Here is how I searched the 9 crystals of space group Cm for one with a band gap of 4.03 eV, to within 0.08 eV. Each band gap was calculated separately with rVV10 in Quantum ESPRESSO 7.5. I should add that the structures used here had already been relaxed with r2SCAN.

The mean atomic mass was known beforehand for all candidates, and I have listed it in the table below.

```
candidate    mean atomic mass (u)
AlIn5P6                     65.58
Pb2TeSe                    155.24
Al5Ga3As8                   58.97
Na3Y3Se5S                   63.55
NaYSeS                      55.73
AlGa2In3Sb6                103.45
AlGaB2N4                    21.79
Ge2TeSe                     87.96
AlGa2In3As6                 80.03
```

Since earlier results for crystals of space group Cm show that a higher mean atomic mass mostly comes with a smaller band gap, I let this guide the choice.

To begin with I took Ge2TeSe, which gave 0.33 eV. That is too low, so next I took a crystal with a lower mean atomic mass: AlGaB2N4, whose mean atomic mass is 21.79 u. It gave 4.07 eV. That makes this crystal the one being looked for, and the search stops here.